At which biaxial strain in the (010) plane does the density of Ba2LaRuO6 (P-1) come to 6.594 g/cm³, within a tolerance of 0.005 g/cm³? To answer this, a series of PBEsol calculations was run in GPAW 26.7.0. Calculations are available only at -2.4, -1.6, -0.8 and 0 %, so the answer can be given only in terms of these settings.

The search begins at -2.4 %, where the calculation yields 6.683 g/cm³. It is established that stretching a crystal usually lowers its density. As the value found up to this point is too high, the search continued at -1.6 %, where the calculation gave 6.638 g/cm³.

The last two runs, joined by a straight line, suggest that the target lies at about -0.82 %. The next run therefore uses -0.8 %, the nearest setting available, and gives 6.597 g/cm³. No further calculation is required, as this result already lies within the tolerance.